The task is to find the biaxial strain in the (0001) plane at which NbN (NiAs type) has a Fermi velocity of 4.535 ×10⁵ m/s. A result within 0.006 ×10⁵ m/s counts. We use PBEsol+SOC in FLEUR. All structures had already been relaxed with r2SCAN. The calculations here used those structures. The answer must come from the settings we can actually run. Those are 0, +1, +2 and +3 %, and only those.

We start at +3 %. The result is 4.563 ×10⁵ m/s.

We started at the extreme setting. The value was too high. So we can only move in one direction, and +1 % comes next. It gives 4.507 ×10⁵ m/s.

From a straight line through the last two results, we expect the target near +2.0 %. The nearest setting on offer is +2 %. There we get 4.539 ×10⁵ m/s.

That meets the tolerance. No further runs are needed.